This record follows a search for the pressure that brings the minimum direct gap of CaTi2PbO6 (P4/mmm) to 2.134 eV, within 0.004 eV. All runs used PBEsol in Quantum ESPRESSO 7.5. Calculations are available only at the following settings: 0, 2, 4 and 8 GPa.

The first run, at 8 GPa, gives 2.175 eV.

With the first run at the edge of the range and its value too high, there is just one direction left. We continue with 2 GPa and obtain 2.112 eV.

From a linear estimate based on the last two runs, the target should lie at about 4.1 GPa. Running at 4 GPa, the closest available setting, gives 2.134 eV.

The result lies within the tolerance, and no further runs are needed.

The runs described so far are summarised below, in the order in which they were made.

| pressure (GPa) | minimum direct gap (eV) |
|---|---|
| 8 | 2.175 |
| 2 | 2.112 |
| 4 | 2.134 |